The task is to find which of 16 films that contain phosphorus has an ionisation energy of 5.57 eV, within 0.06 eV. We calculate the ionisation energy for one candidate at a time with PBEsol in VASP. Earlier calculations give the band gap for each of the candidates, as listed below.

```
candidate,crystal structure,film,band gap (eV)
In5As2P3(100),I-4m2,8.4 Å,1.0
Al2InP3(11-20),P3m1,7.9 Å,1.3
Ga4SbAsP2(11-20),R3m,8.0 Å,0.9
In2SbP(11-20),P3m1,4.4 Å,1.6
LiZnP(110),–,"8 Å, Li at the surface",1.3
Ga3Sb2P(010),Imm2,18.7 Å,0.2
MgGeAsP(11-20),R3m,4.0 Å,1.3
CdSnP2(11-20),P3m1,6.2 Å,0.1
Ga2In2AsP2N(11-20),–,"8 Å, N at the surface",1.0
Ga2InP3(11-20),P3m1,7.9 Å,1.2
Ga2InAs2P(11-20),P3m1,4.0 Å,1.7
Ga2PN(11-20),R3m,7.0 Å,1.0
Na3PS4(001),I-43m,17.3 Å,2.3
RbBa2PCl2(11-20),P-6m2,8.9 Å,0.9
In6SbAs3P2(10-10),P31m,12.9 Å,0.8
GaIn2As2P(010),Cm,4.2 Å,1.6
```

Earlier results for films that contain phosphorus show that those with a larger band gap mostly have a higher ionisation energy. We use this to guide the choice.

For Ga4SbAsP2(11-20), the first crystal we try, the result is 4.98 eV. Too low. We pick Al2InP3(11-20), whose band gap is larger at 1.3 eV, and obtain 5.60 eV. This crystal meets the target of 5.57 eV within the tolerance, so we stop after two runs.